We searched for the biaxial strain in the (11-20) plane that brought the volume per atom of CoCu3 (R-3m) to 11.14 Å³, within 0.03 Å³, using MACE-MPA-0 calculations in MACE. Runs could be carried out only at -4.5, -3, -1.5 and 0 %.

At 0 %, the first calculation gave 11.69 Å³. The result was too high, and it is known that stretching a crystal usually gives it more volume. The search therefore moved to -1.5 %, which gave 11.48 Å³. Drawing a straight line through the last two results gave about -3.9 % for the target. The run at -4.5 %, the nearest possible setting, gave 11.14 Å³. That result was close enough to 11.14 Å³, so the search stopped after three runs.